## Determination of the biaxial strain in the (0001) plane that yields a target density in Sb2TeSe2 (R-3m)

For Sb2TeSe2 (R-3m), the biaxial strain in the (0001) plane is sought at which the density comes to 6.36 g/cm³, with a tolerance of 0.01 g/cm³. The runs are PBE+D3(BJ) calculations performed in VASP 6.6.1. Calculations can be carried out only at -1, 0, +1 and +2 %.

The first run, at 0 %, gives 6.30 g/cm³.

The current value is too low. It is known that stretching a crystal usually lowers its density. The search therefore moves to -1 %, which yields 6.36 g/cm³. This value meets the target of 6.36 g/cm³ within the tolerance, and no further run is needed.